How the mean nearest-neighbour distance of Bi2SeO2 (I4/mmm) responds to shear strain between [100] and [001]

We seek the shear strain between [100] and [001] for which the mean nearest-neighbour distance of Bi2SeO2 (I4/mmm) equals 2.54 Å within 0.01 Å. The calculations are done with PBE using Quantum ESPRESSO. Only the settings 0, +1.5, +3 and +4.5 % were available for the runs.

A first calculation at +3 % returns 2.51 Å. The value is too low. A single run cannot show the trend, so we also run at +1.5 %. That gives 2.52 Å. The result moved toward the target but fell short. We continue to 0 %. This gives 2.54 Å. The tolerance is met, and the search stops after three runs.